We search 11 crystals that contain sulfur for a minimum direct gap of 1.98 eV within 0.06 eV, running HSE06@PBE in GPAW for one candidate after another. The crystal structures were relaxed beforehand with r2SCAN+rVV10. Known values of the mean atomic mass for the candidates:

| candidate | structure | mean atomic mass (u) |
|---|---|---|
| PtSeS | P6_3mc | 102.0 |
| GeSnS3 | P2_1/c | 57.5 |
| MgSn5S6 | P4mm | 67.5 |
| PtSn2Se3S3 | Cm | 85.1 |
| HfPt2SnS8 | P2/m | 78.7 |
| SnPS3 | R-3 | 49.2 |
| HgPbS2 | P3m1 | 118.0 |
| PbSnS2 | P3m1 | 97.5 |
| Pb4Te2SeS | Pm | 149.4 |
| GeSnTeS | R3m | 87.8 |
| SnPbSeS | Amm2 | 109.2 |

For crystals that contain sulfur, earlier results link a higher mean atomic mass to a smaller minimum direct gap in most cases. This trend guides which candidate is tried next.

First, GeSnS3 is calculated, giving a minimum direct gap of 2.37 eV. Since the value is too high, we choose HfPt2SnS8, whose mean atomic mass is higher at 78.7 u. The result is 1.95 eV. This crystal matches the target of 1.98 eV, and the search ends after two runs.